This search goes through 13 chromium vacancies until one reaches a defect formation energy of 0.439 eV within 0.100 eV. Calculations use MACE-MPA-0 in MACE, one candidate at a time.

The table lists the maximum shift of a host atom of each candidate, taken from earlier calculations.

```json
[
  {"candidate": "CrFeCoSi", "crystal structure": "F-43m", "defect": "Cr vacancy, cell of 31 atoms", "max. shift of a host atom (Å)": 0.287},
  {"candidate": "Cr3Fe3Ge2", "crystal structure": "P-6m2", "defect": "Cr vacancy, cell of 23 atoms", "max. shift of a host atom (Å)": 0.095},
  {"candidate": "CrB", "crystal structure": "Cmcm", "defect": "Cr vacancy, cell of 23 atoms", "max. shift of a host atom (Å)": 0.053},
  {"candidate": "CrMoN2", "crystal structure": "P6_3/mmc", "defect": "Cr vacancy, cell of 31 atoms", "max. shift of a host atom (Å)": 0.112},
  {"candidate": "Cr2SiGeSe6", "crystal structure": "–", "defect": "Cr vacancy, sheet, cell of 29 atoms", "max. shift of a host atom (Å)": 0.184},
  {"candidate": "Cr3Si", "crystal structure": "Pm-3n", "defect": "Cr vacancy, cell of 31 atoms", "max. shift of a host atom (Å)": 0.053},
  {"candidate": "CrAl", "crystal structure": "P4/nmm", "defect": "Cr vacancy, cell of 31 atoms", "max. shift of a host atom (Å)": 0.091},
  {"candidate": "Nb2Cr2CN", "crystal structure": "P2_1/m", "defect": "Cr vacancy (next to 1 C), cell of 23 atoms", "max. shift of a host atom (Å)": 0.044},
  {"candidate": "TiCrC2", "crystal structure": "R-3m", "defect": "Cr vacancy, cell of 27 atoms", "max. shift of a host atom (Å)": 0.068},
  {"candidate": "HfCr2", "crystal structure": "P6_3/mmc", "defect": "Cr vacancy (site 1 of 2), cell of 35 atoms", "max. shift of a host atom (Å)": 0.121},
  {"candidate": "CrWMo2N4", "crystal structure": "P3m1", "defect": "Cr vacancy, cell of 31 atoms", "max. shift of a host atom (Å)": 0.124},
  {"candidate": "Cr2CdSe4", "crystal structure": "spinel", "defect": "Cr vacancy, cell of 27 atoms", "max. shift of a host atom (Å)": 0.113},
  {"candidate": "HfTiCrN3", "crystal structure": "Imm2", "defect": "Cr vacancy, cell of 29 atoms", "max. shift of a host atom (Å)": 0.141}
]
```

The choice of candidate follows a trend seen in earlier results for chromium vacancies: a larger maximum shift of a host atom mostly comes with a lower defect formation energy.

1. Starting with the Cr vacancy in Cr2CdSe4, we obtain a defect formation energy of 2.706 eV.
2. That is too high, so a crystal with a larger maximum shift of a host atom comes next: the Cr vacancy in Cr2SiGeSe6, with a maximum shift of a host atom of 0.184 Å. It gives 2.191 eV.
3. The result is above the target. We move to a larger maximum shift of a host atom and try the Cr vacancy in CrFeCoSi (0.287 Å), which gives 0.427 eV.

It is the crystal that was looked for, found after three runs.